Which of these 12 crystals that contain tellurium has a band gap of 1.74 eV, within 0.10 eV? I answered this with TASK calculations in GPAW 26.7.0, one candidate after another. Before these calculations I relaxed the structures with PBEsol. Each candidate is listed with its mean atomic mass, known beforehand.

\begin{tabular}{lrr}
\hline
candidate & structure & mean atomic mass (u) \\
\hline
Cd2HgTe2Se & I-4m2 & 127 \\
MgZnCd2Te4 & Cm & 103 \\
Pb2TeSe & P3m1 & 155 \\
ZnCdTe2 & P-4m2 & 108 \\
Cd2Hg8TeSeS8 & Pm & 115 \\
BeHg2Te2S & Imm2 & 116 \\
KLiCdTe2 & I-4m2 & 83 \\
Te8S & C2 & 117 \\
Hg4TeSe3 & P-43m & 146 \\
Zn4Te2SeS & Amm2 & 78 \\
Zn4TeS3 & Cm & 61 \\
Cd2TeS & P-4m2 & 96 \\
\hline
\end{tabular}

In earlier results for crystals that contain tellurium, the mean atomic mass and the band gap mostly move in opposite directions, with a higher mean atomic mass usually meaning a smaller band gap. This guides my choice. The first candidate is Cd2Hg8TeSeS8, and its band gap comes out as 0.00 eV. The result is too low. Next is Zn4TeS3, whose mean atomic mass is lower at 61 u, and it gives 2.34 eV. The last two results define a straight line that reaches the target at a mean atomic mass of about 75 u. Of the candidates not yet calculated, Zn4Te2SeS (78 u) is closest, and its result is 2.26 eV. To bring the value down I go to a higher mean atomic mass: Cd2TeS at 96 u gives 1.81 eV. I stopped here, since this crystal fits the target of 1.74 eV.